Volume per atom across crystals that contain tin: progress toward a match

We set out to find which of 11 crystals that contain tin has a volume per atom of 11.39 Å³, within 0.60 Å³, calculating the volume per atom with PBE in CP2K for one candidate at a time.

We started from the known mean atomic mass of all candidates, given in the table below.

```
candidate	mean atomic mass (u)
SnSiO4 (I-4m2)	35
Si2Ge2Sn (R3m)	64
Au2SnBi (P-6m2)	180
In3Ag2AuSn2 (Pm)	124
CaHf2SnO6 (Amm2)	61
Ge3Sn (P-6m2)	84
SnP (P-3m1)	75
Si3Sn2 (R3m)	64
Mg3Sn (Cu3Au type)	48
HfGe2SnO8 (Cmmm)	48
Si4GeSnC4 (Imm2)	35
```

For crystals that contain tin, previous results indicate that the volume per atom tends to be larger where the mean atomic mass is higher, and the choice of the next candidate followed this trend.

The first candidate was Si2Ge2Sn, whose volume per atom came out as 24.76 Å³.

With the value above the target, we moved to SnSiO4, whose mean atomic mass of 35 u is lower, and found 11.60 Å³.

That matches the target of 11.39 Å³, and the search was complete.